Search among crystals that contain antimony for a given shear modulus

One candidate at a time, SevenNet-0 calculations in SevenNet 0.13.0 are used to find which of 10 crystals that contain antimony reaches a shear modulus of 61.62 GPa, to within 3.00 GPa.

From earlier calculations, the volume per atom is available for every candidate. These values are tabulated below.

\begin{tabular}{lr}
\hline
candidate & volume per atom (Å³) \\
\hline
InSbOF5 (C2/m) & 15.809 \\
Li2CuHgSb2 (P3m1) & 21.227 \\
K2NbSbO6 (P4/mmm) & 13.268 \\
ScAl2SbO6 (R3) & 10.580 \\
Mn2BiSb (P-6m2) & 21.822 \\
LaSbO4 (Cmc2\_1) & 14.061 \\
Sr4RuSbO8 (C2/m) & 14.884 \\
Al2Ga2Sb3P (Pm) & 27.475 \\
AlIn2SbAs2 (Imm2) & 29.633 \\
In6SbAs4P (Cm) & 30.072 \\
\hline
\end{tabular}

In earlier results for crystals that contain antimony, the shear modulus is mostly lower where the volume per atom is larger. This was taken as a guide for the search among crystals that contain antimony.

The search begins with AlIn2SbAs2, which gives 17.42 GPa. Since the result is too low, Li2CuHgSb2 follows, its volume per atom being smaller at 21.227 Å³. It gives 9.89 GPa. Departure from the rule of thumb at Li2CuHgSb2: the result moved away from the target. More than the volume per atom is involved. The search is continued. Since the result is too low, K2NbSbO6 follows, its volume per atom being smaller at 13.268 Å³. It gives 107.21 GPa. The target corresponds, by a straight line through the two latest results, to a volume per atom of about 16.996 Å³. InSbOF5 is closest at 15.809 Å³. It gives 9.41 GPa. From a straight line through the latest two points, a volume per atom of about 14.453 Å³ is expected. LaSbO4 (14.061 Å³) is calculated next: 60.50 GPa. Result accepted: LaSbO4, with 60.50 GPa against a target of 61.62 GPa, after five runs in all.